Calculations with PET-OMAD-S in UPET, one candidate at a time, are used to find which of 13 crystals of space group P4/mmm has a maximum zone-centre phonon frequency without LO shift of 118 cm⁻¹, within 20 cm⁻¹. The mean atomic mass is already known for every candidate, as listed below.

| candidate | mean atomic mass (u) |
|---|---|
| Ta2SiC | 100.5 |
| GaInSe2 | 85.6 |
| Co2NiSi3 | 43.5 |
| Mg2CdSbCl3 | 55.6 |
| AlGa3 | 59.0 |
| Sr2LiCBr | 54.8 |
| ZnAgPt6 | 168.0 |
| NbWSi4 | 64.8 |
| Nb4CN3 | 53.2 |
| Pb4Te2SeS | 149.4 |
| LaAgPb5 | 183.3 |
| Ba2GaSbO6 | 56.2 |
| YMg2SbC | 54.3 |

We can be guided by a trend seen before in crystals of space group P4/mmm: those with a higher mean atomic mass mostly have a lower maximum zone-centre phonon frequency without LO shift.

We start with AlGa3. The calculation gives 221 cm⁻¹. The result is above the target. The next candidate should have a higher mean atomic mass, so we take GaInSe2 (85.6 u) and obtain 155 cm⁻¹. The linear estimate from the last two results is a mean atomic mass of about 100.5 u. We take Ta2SiC, whose mean atomic mass of 100.5 u is nearest, and obtain 504 cm⁻¹. Contrary to the rule of thumb, Ta2SiC takes us further from the target. Other factors besides the mean atomic mass must play a role, and we carry on. Since the value is too high, we look for a higher mean atomic mass. LaAgPb5, at 183.3 u, gives 108 cm⁻¹. This crystal meets the requirement, and we stop here after four runs.